The question is which of 12 crystals of space group P4/mmm has a bulk modulus of 183 GPa, within 5 GPa. The bulk modulus was calculated for one candidate at a time, with PBE in VASP. From earlier calculations, the mean nearest-neighbour distance is already available for all candidates:

```
candidate,mean nearest-neighbour distance (Å)
BaMg4Si3,2.78
MnAl,2.61
MgZnTe2,2.93
Al2CoRh,2.52
LiAlAg2,2.75
BaCaSn2O6,2.22
AlCu,2.63
InBiN2,2.47
CsRbAu2,3.68
Rb2Sn2O5,2.25
Al3Co,2.55
LaLuGa2O6,2.09
```

The choice of the next candidate is guided by earlier results for crystals of space group P4/mmm, in which a larger mean nearest-neighbour distance mostly coincided with a lower bulk modulus.

1. For the first candidate, Al3Co, the bulk modulus comes out as 106 GPa.
2. That is too low, so the next candidate should have a smaller mean nearest-neighbour distance: LaLuGa2O6, at 2.09 Å. It gave 181 GPa.

This crystal is therefore the one that was sought.